# Finding the biaxial strain in the (0001) plane at which Ge2Sb2Te5 (P-3m1) reaches a target density

Goal: find the biaxial strain in the (0001) plane that gives Ge2Sb2Te5 (P-3m1) a density of 6.628 g/cm³, to within 0.020 g/cm³. Method: rev-vdW-DF2 in VASP 6.6.1. Runs are possible only at -4.5, -3, -1.5 and 0 %.

The search begins at 0 %, where the value is 6.279 g/cm³. The current result is too low. We know that stretching a crystal usually lowers its density. So we move to -3 %. The result there is 6.490 g/cm³.

A straight line through the last two runs reaches the target at about -5.0 %. The nearest available setting is -4.5 %. It gives 6.623 g/cm³. This is within the tolerance. The search ends after three runs.